Tuning the maximum atomic spin moment of Ba2FePbO6 (Fm-3m) by pressure

For Ba2FePbO6 (Fm-3m), we seek the pressure giving a maximum atomic spin moment of 3.672 μB, with a tolerance of 0.004 μB, from PBEsol+U calculations carried out in VASP. Calculations are available only at 0, 3, 6, 9 and 12 GPa.

The calculation at 0 GPa, the starting point, gives 3.715 μB. The first run sat at the edge of the available settings and exceeded the target. The search therefore moved inward to 3 GPa, where the result was 3.692 μB. A straight line through the two most recent points meets the target near 5.6 GPa. The run at 6 GPa, the nearest possible setting, yields 3.670 μB. With this, the search for 3.672 μB is complete after three runs.

In order of execution, the runs are as follows.

| pressure (GPa) | max. spin moment of an atom (μB) |
|---|---|
| 0 | 3.715 |
| 3 | 3.692 |
| 6 | 3.670 |